Biaxial strain in its plane as a control parameter for the minimum direct gap of WMoS4 (single layer)

At which biaxial strain in its plane does the minimum direct gap of WMoS4 (single layer) reach 2.21 eV, within 0.01 eV? This section answers the question with HSEsol calculations in VASP. The structures were taken from an earlier relaxation with PBEsol. Calculations are available only at 0, +0.75, +1.5 and +2.25 %.

The initial run is made at 0 % and gives 2.41 eV. A value that is too high at the extreme setting of the range leaves only one direction open. The search continued with +0.75 % and obtained 2.31 eV.

A straight line through the last two runs reaches the target at about +1.50 %. The nearest available setting is +1.5 %, which gives 2.21 eV. The value falls within the tolerance, which ends the search after three runs.